We searched for the biaxial strain in the (11-20) plane that gave CaMgO2 (R-3m) a density of 3.310 g/cm³, within 0.010 g/cm³. The calculations used PBE in CP2K 2026.2. The available settings were -2, -1, 0, +1 and +2 %. No others could be used.

We started at -1 %. The result was 3.386 g/cm³.

We had a value that was too high. The physics was clear: stretching a crystal usually lowers its density. So 0 % came next. Its result was 3.338 g/cm³.

From the last two runs, a straight line gave about +0.6 %. We took +1 %, the closest available. It gave 3.289 g/cm³.

Results for the neighbouring settings 0 % and +1 % bracketed the target of 3.310 g/cm³. Neither was close enough. The best was +1 %, with 3.289 g/cm³. A straight line between the two results hit the target at about +0.6 %. No setting was found.